### Target volume per atom of ZrHfO4 (I4_1/a): scan over biaxial strain in the (001) plane

Calculations with PBEsol in VASP 6.6.1 were run for ZrHfO4 (I4_1/a) to find the biaxial strain in the (001) plane giving a volume per atom of 11.2 Å³, within 0.1 Å³. Runs were limited to 0, +1.5, +3 and +4.5 %, and the answer was sought among these settings only.

The search began with a run at 0 % and a result of 10.9 Å³. The value at that point was too low. Since stretching a crystal usually gives it more volume, the next run used +3 %, which gave 11.5 Å³. Drawing a straight line through the last two results gave about +1.5 % for the target. The run at +1.5 %, the nearest possible setting, gave 11.2 Å³. With this result inside the tolerance, the search was complete after three runs.